Which biaxial strain in the (001) plane brings the minimum direct gap of Y2C3N6 (C2/m) to 2.38 eV, give or take 0.01 eV? Runs with LDA in CP2K 2026.2 settle it. The available runs cover -4.5, -3, -1.5 and 0 % and nothing in between.

A first run at 0 % returns 2.49 eV.

The search began at one boundary of the settings, where the value proved too high. Moving to the only side left, it tries -1.5 % and finds 2.45 eV.

The last two results, joined by a straight line, suggest about -4.1 %. At -4.5 %, the nearest setting on offer, the value is 2.30 eV.

A straight line through the last two runs reaches the target at about -2.9 %. The nearest available setting is -3 %, which gives 2.38 eV.

With the target reached within the tolerance, no further runs are needed. In total the search took four runs.